The task is to find, among 10 crystals that contain fluorine, one whose refractive index at 589 nm with excitons is 1.703, within 0.020. Candidates are calculated one after another with HSE06+BSE in VASP. These calculations start from structures that had already been relaxed with r2SCAN. Below, each candidate appears with its mean atomic mass, which is already known.

\begin{tabular}{lr}
\hline
candidate & mean atomic mass (u) \\
\hline
CaCdF4 (P4/mmm) & 38.1 \\
KZnF3 (cubic perovskite) & 32.3 \\
CaF2 (Pnnm) & 26.0 \\
PbF2 (fluorite) & 81.7 \\
TiZnF6 (R-3) & 28.4 \\
CdF2 (fluorite) & 50.1 \\
ZnTlF3 (cubic perovskite) & 65.4 \\
CaHF (P4/nmm) & 20.0 \\
SrHF (P4/nmm) & 35.9 \\
Ca2CdSe2F2 (P-4m2) & 55.5 \\
\hline
\end{tabular}

For crystals that contain fluorine, earlier results show that the refractive index at 589 nm with excitons is mostly higher where the mean atomic mass is higher. We let this guide the search. Candidate one: KZnF3. Result: 1.508. Because the result is too low, CdF2 is calculated next. Its mean atomic mass of 50.1 u is higher, and it yields 1.701. The value is within the tolerance, so the search ends with this crystal after two runs.